Target: a Drude plasma energy of 4.051 eV for AlCo (CsCl type), give or take 0.004 eV. The setting to find is the pressure. Calculations are done with PBE in Quantum ESPRESSO 7.5. The available settings are 0, 1.5, 3 and 6 GPa. There are no runs at any other setting.

At 1.5 GPa, the result is 4.038 eV.

That is too low, and one run does not tell us which way to go. So a second run at 3 GPa: it gives 4.059 eV. The search ends without a match. The target of 4.051 eV falls between the results for 1.5 GPa and 3 GPa, which are neighbours, but both miss the tolerance. 3 GPa comes closest with 4.059 eV. Interpolating linearly gives about 2.4 GPa for the target.